Which pressure gives Mg2GeO4 (spinel) a lattice parameter a of 8.240 Å within 0.007 Å? Runs with WC in GPAW answer this. Of all settings, only 0, 3, 6 and 9 GPa can be used for runs.

Run 1 at 0 GPa: 8.289 Å.

The value so far is too high. Since pressure usually shortens the lattice parameters, the next setting is 6 GPa, which gives 8.198 Å.

A straight line through the last two runs reaches the target at about 3.2 GPa. The nearest available setting, 3 GPa, gives 8.242 Å.

The search is complete after three runs, as this result lies within tolerance.